### Selecting among crystals that contain boron by net spin moment per atom

Among 9 crystals that contain boron, one with a net spin moment per atom of 0.76 μB is wanted, to within 0.03 μB. The net spin moment per atom is obtained for each candidate in turn with revPBE, using VASP. Each structure had first been relaxed with PBE. For each candidate, the density of states near the Fermi level is already known from previous calculations and is tabulated below.

| candidate | structure | DOS within 0.2 eV of the Fermi level (states/eV per atom) |
|---|---|---|
| CoNiB | Fmmm | 0.9 |
| FeCoB | Fmmm | 0.7 |
| MnCoB | Fmmm | 0.8 |
| CoRuB | Fmmm | 0.9 |
| CoPdB | Fmmm | 0.9 |
| MnFe2NiB2 | Fmm2 | 0.6 |
| Fe2CoNiB2 | Fmm2 | 0.9 |
| Fe2NiPtB2 | Fmm2 | 0.7 |
| Fe2NiRuB2 | Fmm2 | 0.8 |

Among crystals that contain boron, a higher density of states near the Fermi level has mostly gone with a smaller net spin moment per atom in earlier results, and the choice of candidates is guided by this. First, CoPdB is calculated, giving a net spin moment per atom of 0.35 μB. The value is too low. A crystal with a lower density of states near the Fermi level is taken next, FeCoB (0.7 states/eV per atom), and gives 1.01 μB. This is too high, so the next candidate has a higher density of states near the Fermi level: MnCoB, with 0.8 states/eV per atom. It gives 0.79 μB. This crystal matches the target within the tolerance and is the one sought.